## The strain along [0001] under uniaxial stress at which Cd3Te2Se (P3m1) reaches a target volume per atom

The aim was to find the strain along [0001] under uniaxial stress that brings the volume per atom of Cd3Te2Se (P3m1) to 30.65 Å³, within 0.02 Å³. The calculations used LDA in GPAW 26.7.0. The accessible settings are restricted to -3.6, -2.4, -1.2 and 0 %.

The initial run at −3.6 % resulted in 30.21 Å³. So far the result is too low. It is known that stretching a crystal usually gives it more volume. The search therefore moves to −1.2 %. There the value is 30.50 Å³. From the last two runs, a linear estimate puts the target at about 0.0 %. The run at the nearest setting, 0 %, yielded 30.65 Å³. This lies within the tolerance of the target value. No further runs are needed.